### Progress on matching a set minimum direct gap among crystals that contain silicon

Our aim was to identify, among 13 crystals that contain silicon, a crystal with a minimum direct gap of 1.1 eV to within 0.2 eV. Each candidate's minimum direct gap was calculated in turn with r2SCAN in VASP. All calculations start from structures that had previously been relaxed with LDA.

Below, each candidate appears with its mean atomic mass, which was available from the outset.

| candidate | mean atomic mass (u) |
|---|---|
| HfTiSiGeO8 (I-4m2) | 38 |
| Si2N2O (Cmc2_1) | 20 |
| Al2Cd3SiO8 (Cm) | 39 |
| MgSiO3 (Pnma) | 20 |
| SiC (P6_3mc) | 20 |
| Si3SnO8 (Cmmm) | 28 |
| SiGe4 (C2/m) | 64 |
| SiGeO4 (Cmmm) | 27 |
| Si4GeC5 (R3m) | 25 |
| SiO2 (P6_222) | 20 |
| Si2SnO6 (C222) | 30 |
| Zn2SiGeN4 (P2_1) | 36 |
| SiO2 (P4_32_12) | 20 |

The selection was guided by the trend seen earlier for crystals that contain silicon, in which a higher mean atomic mass mostly comes with a smaller minimum direct gap. We began with HfTiSiGeO8 and obtained a minimum direct gap of 3.6 eV. The result was too high. We therefore chose a candidate with a higher mean atomic mass, SiGe4 with 64 u, and obtained 1.1 eV. That matches the target of 1.1 eV, and the search was complete.